Setting strain along [0001] under uniaxial stress to reach a chosen mean nearest-neighbour distance in Al2GaIn4P7 (R3m)

This brief records a search for the strain along [0001] under uniaxial stress that brings the mean nearest-neighbour distance of Al2GaIn4P7 (R3m) to 2.4212 Å, to within 0.0006 Å, using MACE-MPA-0+D3(BJ) as implemented in MACE 0.3.16. Calculations are available only at the following settings: -3, -2, -1 and 0 %.

The run at -1 % returns 2.4256 Å.

At this stage the result is too high. It is known that stretching a crystal usually moves its atoms apart. The search therefore moves to -2 %, where the value is 2.4214 Å.

The target is thereby reached within the tolerance, which ends the search after a total of two runs.